At which biaxial strain in the (0001) plane does the in-plane stress of NbAlN2 (P-3m1) reach -9.954 GPa, within 2.000 GPa? We answer this with LDA calculations in Quantum ESPRESSO. Our calculations admit no settings other than -2.4, -1.2, +1.2 and +2.4 %.

At +2.4 %, the starting point, the calculation yields 14.628 GPa. So far the value is too high. Given that more stretching needs more tensile stress, the search turns to +1.2 %, where the calculation yields 7.744 GPa.

A linear estimate from the last two runs places the target near -1.9 %. We run at -2.4 %, the closest available setting, and obtain -18.102 GPa. The last two runs, joined by a straight line, point to roughly -1.3 %. We choose -1.2 %, the nearest available setting, and find -8.584 GPa. The value falls within the tolerance, which concludes the search.